I want the strain along [1-100] under uniaxial stress at which the uniaxial stress of Ga5In3As4N4 (P3m1) reaches 0.621 GPa, within 0.100 GPa. I calculate it with PET-MAD-S 1.6 in UPET. Only -1.5, -0.75, +0.75 and +1.5 % can be computed, so I stay with those.

At -1.5 % the result is -1.366 GPa. I need to correct a value that is too low. Given that more stretching needs more tensile stress, the setting to try is -0.75 %. It yields -0.675 GPa. A linear estimate gives about +0.66 %. I take +0.75 %, the nearest setting, and get 0.590 GPa. That meets the target of 0.621 GPa, and I end the search.